The aim here is to find the strain along [001] under uniaxial stress at which the band gap of Si14GeSn (P-42m) reaches 0.281 eV within 0.007 eV, using PBE calculations in GPAW 26.7.0. Each structure entered these calculations after a prior relaxation with r2SCAN. Runs are available at 0, +1.5, +3 and +4.5 % and at no other settings, which means the setting in question can only be one of these.

Starting at 0 %, the calculation gives 0.320 eV.

The first run sat at one end of the available settings, and its value came out too high. That left settings on one side only, so the search moved to +3 %, which gave 0.236 eV.

Drawing a straight line through the two most recent points puts the target at roughly +1.4 %, and the run at +1.5 %, the nearest available setting, yields 0.284 eV.

The result is within the tolerance of the target, which concludes the search.

Taken together, the runs described above are summarized below in the order of their execution.

```
strain (%)	band gap (eV)
0	0.320
3	0.236
1.5	0.284
```